We look among 11 crystals that contain gallium for one with a bulk modulus of 71.3 GPa, within 5.0 GPa. Each candidate is calculated separately with PBEsol in the unnamed plane-wave code. Earlier calculations give the formation energy of each candidate, as listed in the table below.

```
candidate,structure,formation energy (eV/atom)
GaIn5P6,P31m,-0.2314
Lu6AlGaO12,R-3,-3.3336
Y5GaN6,P-6m2,-1.3997
Ga4GeSb2Se,I-42m,-0.1707
MgBe9Ga2,P-62m,0.3292
Lu5Y2GaN8,P4/mmm,-1.6200
GaIn3Sb3N,Pmm2,0.1353
Y2GaInO6,R3,-2.6397
Al3Ga5As4P4,Cm,-0.4071
Ga6Sb2AsP3,Pm,-0.2474
Al2GaInSb4,R3m,-0.0947
```

Among crystals that contain gallium, a higher formation energy has so far mostly gone with a lower bulk modulus. This guides the choice of the next candidate.

Starting with Y2GaInO6, we find a bulk modulus of 162.6 GPa.

That is too high, so the next candidate has a higher formation energy: Al3Ga5As4P4, with -0.4071 eV/atom. It gives 77.8 GPa.

The linear estimate through the last two points is a formation energy of about -0.2360 eV/atom. We calculate GaIn5P6, whose formation energy of -0.2314 eV/atom is closest, and get 69.2 GPa.

This crystal matches the target of 71.3 GPa, and the search ends after three runs.